We ask at which pressure the mean nearest-neighbour distance of Ba2ZrTiO6 (Pmm2) reaches 2.1215 Å, within 0.0010 Å, and answer this with calculations using PBEsol in VASP. Runs are available at 0, 3, 6 and 9 GPa and at no other settings.

The first run, at 0 GPa, gives 2.1392 Å. The current result is too high, and pressure usually brings the atoms closer together. The next run therefore uses 3 GPa and yields 2.1312 Å. From the last two runs, a linear estimate gives about 6.6 GPa. The nearest setting we can use is 6 GPa, which yields 2.1240 Å. The last step helps but does not reach the target. Moving on to 9 GPa yields 2.1174 Å. Between the adjacent settings 6 GPa and 9 GPa, the result passes through 2.1215 Å, but neither setting comes within the tolerance. Of the two, 6 GPa lies closer, giving 2.1240 Å. Interpolating linearly, the target corresponds to roughly 7.1 GPa.